Screening crystals of space group C2 by minimum direct gap

Which of 12 crystals of space group C2 has a minimum direct gap of 1.00 eV, within 0.10 eV? We calculate the minimum direct gap for one candidate at a time, with LDA in SIESTA.

For all candidates the mean atomic mass is known in advance. Here it is:

| candidate | mean atomic mass (u) |
|---|---|
| Ga2Cu2TeS3 | 61.3 |
| NaIn2CuTe2Se2 | 91.2 |
| Al2B3N5 | 15.6 |
| Te8S | 117.0 |
| Li2Ga2TeS3 | 47.1 |
| NaLiTa2Ge2O10 | 43.6 |
| Al2Cu2TeS3 | 50.6 |
| LiScBi2O7 | 52.9 |
| Ga2Au2TeS3 | 94.6 |
| SiO2 | 20.0 |
| CdGe2SnO7 | 44.4 |
| Sc2B3N5 | 19.2 |

We draw on earlier results for crystals of space group C2. In these, a higher mean atomic mass mostly means a smaller minimum direct gap. That steers the choice. We start with SiO2. The result is 6.59 eV. This is too high. So we pick a crystal with a higher mean atomic mass: Ga2Au2TeS3, with 94.6 u. It gives 0.99 eV. That matches the target of 1.00 eV, and we stop here after two runs.